Search among 8 crystals that contain arsenic for one with an effective electron mass of 0.33 mₑ, with a tolerance of 0.01 mₑ. The effective electron mass of each candidate is calculated in turn, with PBE in ABINIT. The table below collects the minimum direct gap of each candidate, known from previous calculations.

| candidate | minimum direct gap (eV) |
|---|---|
| Ga5As4P (I-4) | 0.4 |
| Ga4AsP3 (Amm2) | 1.1 |
| Al5As2P3 (R3m) | 2.2 |
| Mg2AsF (R3m) | 1.0 |
| Li3As (P6_3/mmc) | 1.8 |
| AlGa3As2P2 (R3m) | 1.0 |
| Ba2Li2AsP (Pmm2) | 0.7 |
| Al4AsP3 (R3m) | 2.3 |

Earlier results for crystals that contain arsenic show that those with a larger minimum direct gap mostly have a larger effective electron mass. This guides the choice among the candidates.

A first calculation on Mg2AsF returns 0.12 mₑ. Since this falls short, a candidate with a larger minimum direct gap is chosen: Al5As2P3 (2.2 eV), which returns 0.33 mₑ. Found it. This crystal meets the tolerance after two runs.